Target: a maximum zone-centre phonon frequency without LO shift of 508.1 cm⁻¹, within 10.0 cm⁻¹, among 9 crystals that contain indium. Calculations are WC in Quantum ESPRESSO 7.5, one candidate per run.

Earlier calculations give the following mean nearest-neighbour distances for the candidates:

| candidate | structure | mean nearest-neighbour distance (Å) |
|---|---|---|
| AlInBiAs | R3m | 2.574 |
| AlInAs2 | P-4m2 | 2.507 |
| ScInN2 | P4/mmm | 2.280 |
| KGaIn2 | F-43m | 3.213 |
| InAs | wurtzite | 2.636 |
| ZnIn2 | fluorite | 2.819 |
| InN | rock salt | 2.325 |
| InN | wurtzite | 2.156 |
| InSb | wurtzite | 2.818 |

Earlier results for crystals that contain indium show that those with a larger mean nearest-neighbour distance mostly have a lower maximum zone-centre phonon frequency without LO shift. I use this to choose the next candidate.

I started with KGaIn2 and got 168.7 cm⁻¹. To bring the value up I chose AlInBiAs, whose mean nearest-neighbour distance of 2.574 Å is smaller. Its result is 341.2 cm⁻¹. Too low. I moved to ScInN2, whose mean nearest-neighbour distance is smaller (2.280 Å), and got 508.1 cm⁻¹. That matches 508.1 cm⁻¹ within tolerance, so I have my crystal.